### Exercise: screening crystals of space group P-43m for a chosen maximum zone-centre phonon frequency without LO shift

Among 12 crystals of space group P-43m, which one has a maximum zone-centre phonon frequency without LO shift of 485.2 cm⁻¹, within 20.0 cm⁻¹? I find out with r2SCAN calculations in VASP, one crystal at a time.

For each candidate, the mean nearest-neighbour distance is known from earlier work, and I collect the values in the following table.

```
candidate   mean nearest-neighbour distance (Å)
Ag4SO                                    2.1095
Si5Ge3                                   2.3766
Cu3AsS4                                  2.2643
Lu3YNi4Sb4                               2.7032
Al4PN3                                   1.9899
Sn3As4                                   2.6528
LaSc3N4                                  2.1678
In4BiP3                                  2.6258
Sc3AlN4                                  2.0020
In4SbP3                                  2.6093
Ga4BiAs3                                 2.5111
In4AsP3                                  2.5720
```

In earlier results for crystals of space group P-43m, the mean nearest-neighbour distance and the maximum zone-centre phonon frequency without LO shift mostly move in opposite directions: a larger mean nearest-neighbour distance usually means a lower maximum zone-centre phonon frequency without LO shift. I let this guide the search.

Starting with Cu3AsS4, I find 325.1 cm⁻¹. Too low. The next candidate should have a smaller mean nearest-neighbour distance, so I pick Al4PN3 (1.9899 Å), which gives 604.1 cm⁻¹. I draw a straight line through the last two points and read off a mean nearest-neighbour distance of about 2.1068 Å. Among those left, Ag4SO (2.1095 Å) is nearest, and I get 505.0 cm⁻¹. This is the crystal I was after, which ends the search.